For PdSbSe (P2_13), we seek the share of Se replaced by Te giving a volume per atom of 21.68 Å³, with a tolerance of 0.10 Å³, from r2SCAN calculations carried out in VASP 6.6.1. Calculations are available only at 0, 25, 50, 75 and 100 %.

At 75 %, the first calculation yields 23.53 Å³. Since the result exceeds the target and the direction of change is not yet known, a second run follows at 25 %, yielding 22.35 Å³. The change went the right way but fell short. Continuing to 0 % gives 21.73 Å³. This result lies within the tolerance, which ends the search after three runs.